**Finding the thickness of a film with (001) faces at which NaH (rock salt) attains a target minimum direct gap**

Calculations with FLEUR at the PBEsol level were used to find the thickness of a film with (001) faces for which the minimum direct gap of NaH (rock salt) lies within 0.02 eV of 4.19 eV. Only a fixed set of settings could be run, namely 7.2, 12, 16.8 and 21.6 Å.

The first run, at 21.6 Å, gave 4.03 eV. Since the first result, taken at the outermost setting, was too low, only one direction was left to explore. The next run used 16.8 Å and returned 4.09 eV.

The last step went the right way but not far enough, so I continued to 12 Å, which gave 4.20 eV. With this value inside the tolerance, I ended the search, having made three runs.